For SiC (P6_3mc), we search for the biaxial strain in the (0001) plane that gives a band gap of 3.649 eV within 0.020 eV, calculating each setting with PBE0@PBE in GPAW 26.7.0. Each crystal structure was first relaxed with PBE, and the calculations started from these geometries. Keep in mind that calculations are available only at 0, +1.2, +2.4 and +3.6 %, so the answer has to be one of these settings.

The first run, at 0 %, gives 3.843 eV. Result of the first run, at an extreme setting: too high. Settings on one side are therefore excluded, and +1.2 % is run next. It gives 3.832 eV. The last step went the right way but not far enough, so we go further, to +2.4 %. This gives 3.661 eV. This is within the tolerance, so the search stops here.